## Finding the share of Al replaced by Ga at which AlTe (single layer) reaches a target electron affinity

Target: an electron affinity of 4.18 eV for AlTe (single layer), within 0.03 eV. Setting to vary: share of Al replaced by Ga. Each value is calculated with LDA in PySCF 2.15.1. Before these calculations, the structures had been relaxed with r2SCAN. Only 0, 25, 50, 75 and 100 % can be used as settings.

Starting at 50 % gives 3.82 eV. This is too low. One run does not show which way to go. So a second run is made at 0 %. It gives 3.52 eV.

The value moved away from the target. So we go the other way, to 75 %. This gives 4.09 eV. That moved toward the target but did not reach it. We continue to 100 %, which gives 4.16 eV. The tolerance is met, and no further run is needed.